# A search for a set ionisation energy across films that contain silicon

We search 12 films that contain silicon for an ionisation energy of 4.72 eV within 0.10 eV, running PW91 in GPAW 26.7.0 on one candidate after another. A prior PBE relaxation fixes the structures used here.

The table below lists the band gap of each candidate from earlier calculations.

```
candidate           crystal structure                    film  band gap (eV)
ZnSiP2(110)                     I-42d                   5.7 Å           0.35
SnSiO4(100)                   P-42_1m                   9.1 Å           1.86
Si3N4(0001)                    P6_3/m                   7.3 Å           1.88
TiSiO4(100)                      Cmmm                  15.7 Å           0.94
Cd2Si2As3P(11-20)                   –   8 Å, P at the surface           0.39
Si15P2N18(0001)                     –   7 Å, P at the surface           1.47
Si5Sn(11-20)                     P3m1         8.0 Å, H-capped           1.21
Si3Ge4C(11-20)                   P3m1                   7.6 Å           0.34
SiO2(001)                      rutile                   6.7 Å           2.10
MgSiN2(010)                    Pna2_1                  16.2 Å           3.02
Cd2Si2BiAs3(11-20)                  –  8 Å, Bi at the surface           0.23
SiGe(110)                 zinc blende         9.9 Å, H-capped           1.21
```

Among films that contain silicon, those with a larger band gap mostly have a higher ionisation energy, according to earlier results. We use this to choose the next candidate.

First, Cd2Si2BiAs3(11-20) yields 4.30 eV. To raise the value, we pick a crystal with a larger band gap, Cd2Si2As3P(11-20) at 0.39 eV. It gives 4.94 eV. The result exceeds the target. We move to a smaller band gap and take Si3Ge4C(11-20) (0.34 eV), which yields 4.74 eV. That result matches the target within the tolerance, and this crystal is the one the search looks for.